Calculations with PBEsol in VASP are used to find the strain along [0001] under uniaxial stress at which the volume per atom of AlGaIn6N8 (P3m1) comes to 13.98 Å³, to within 0.02 Å³. Calculations are available only at -4.5, -3, -1.5 and 0 %.

Starting at 0 %, the calculation gives 14.21 Å³. The value obtained so far is too high. Since stretching a crystal usually gives it more volume, the next setting is −3 %, which gives 14.02 Å³. The change was in the right direction, though insufficient. Continuing further, a run at −4.5 % gives 13.93 Å³. Between the neighbouring settings −4.5 % and −3 % the result passes through 13.98 Å³, but neither setting gives a value within the tolerance. The closest result, 14.02 Å³, belongs to −3 %. A linear estimate places the target at about −3.7 %.